# Finding the pressure that gives CaLaTi2O6 (Fm-3m) the wanted density

For CaLaTi2O6 (Fm-3m), I look for the pressure that brings the density to 5.326 g/cm³, with a tolerance of 0.008 g/cm³. Each run is an r2SCAN calculation in the unnamed code. I can only run the calculation at the following settings: 0, 1.5, 3, 4.5 and 6 GPa.

A run at 0 GPa comes first, and it yields 5.207 g/cm³. My result is too low at this point. Since pressure raises the density, the next setting should be 3 GPa. It gives 5.284 g/cm³.

A straight line through the last two runs reaches the target at about 4.6 GPa. The nearest setting available is 4.5 GPa, which gives 5.322 g/cm³. With this I have reached 5.326 g/cm³ within the tolerance, after three runs in all.